The formation energy of crystals of space group R3: selecting a candidate with a desired value

Among 13 crystals of space group R3, a crystal is sought with a formation energy of −2.32 eV/atom, within a tolerance of 0.07 eV/atom. The formation energy of each candidate is calculated in turn with WC, using SIESTA 5.4.2.

For each candidate, the mean atomic mass is already available and is listed below.

```json
[
  {"candidate": "Zn4CdCuO6", "mean atomic mass (u)": 44.46},
  {"candidate": "KNaNb2O6", "mean atomic mass (u)": 34.39},
  {"candidate": "Ti2FeRuO6", "mean atomic mass (u)": 34.86},
  {"candidate": "MnCoRu2O6", "mean atomic mass (u)": 41.20},
  {"candidate": "NaNb2AgO6", "mean atomic mass (u)": 41.27},
  {"candidate": "Zn4CdCoO6", "mean atomic mass (u)": 44.07},
  {"candidate": "LiTaNbAgO6", "mean atomic mass (u)": 48.47},
  {"candidate": "InAg4Bi", "mean atomic mass (u)": 125.88},
  {"candidate": "AlFeBi2O6", "mean atomic mass (u)": 59.68},
  {"candidate": "NaLiBi2O6", "mean atomic mass (u)": 54.39},
  {"candidate": "AlGa2InO6", "mean atomic mass (u)": 37.72},
  {"candidate": "Y3Au3Se4S2", "mean atomic mass (u)": 103.14},
  {"candidate": "Al2GaInSe6", "mean atomic mass (u)": 71.23}
]
```

Earlier results for crystals of space group R3 show that those with a higher mean atomic mass mostly have a higher formation energy, and this guides the choice of candidates.

The search begins with Zn4CdCoO6, whose formation energy is calculated to be −1.37 eV/atom. To lower the result, the search moves to a lower mean atomic mass, selecting KNaNb2O6 (34.39 u). The value obtained is −2.64 eV/atom. A straight line through the preceding two results meets the target at a mean atomic mass of approximately 36.83 u. The candidate closest to this is AlGa2InO6, with 37.72 u, and it yields −2.13 eV/atom. Since the value exceeds the target, the next candidate should have a lower mean atomic mass. The choice falls on Ti2FeRuO6 (34.86 u), which gives −2.32 eV/atom. The result matches the target of −2.32 eV/atom, so this crystal is the one sought.